The biaxial strain in its plane required for a chosen mean nearest-neighbour distance in ScBi2SbTe4Se2 (single layer)

The problem is to find the biaxial strain in its plane at which the mean nearest-neighbour distance of ScBi2SbTe4Se2 (single layer) reaches 2.9314 Å, within 0.0010 Å. Calculations with PBE in VASP are used to answer it. Only the settings 0, +1.5, +3 and +6 % may be used for runs. Intermediate values are not accessible.

At 0 %, the initial run gives 2.9109 Å.

Because stretching a crystal usually moves its atoms apart, a result that is too low tells us on which side of the current setting to look. The next run uses +3 % and yields 2.9316 Å.

This lies within the tolerance of the target, and the search ends here after two runs.

By interpolation between the runs, a value of precisely 2.9314 Å would be expected at about +2.97 %.